Which pressure gives Zr3HfO8 (Cmmm) the density we want

This search looks for the pressure that gives Zr3HfO8 (Cmmm) a density of 7.49 g/cm³, within 0.01 g/cm³. All runs use PET-MAD-S 1.6 in UPET 0.3.1. Only a fixed set of settings is available for runs, namely 0, 2, 4 and 6 GPa.

The first result, at 6 GPa, is 7.54 g/cm³. So far the result is too high. The physics helps here: pressure raises the density. Following that, we go to 4 GPa, which gives 7.49 g/cm³. That lands within the tolerance, so we are done after two runs.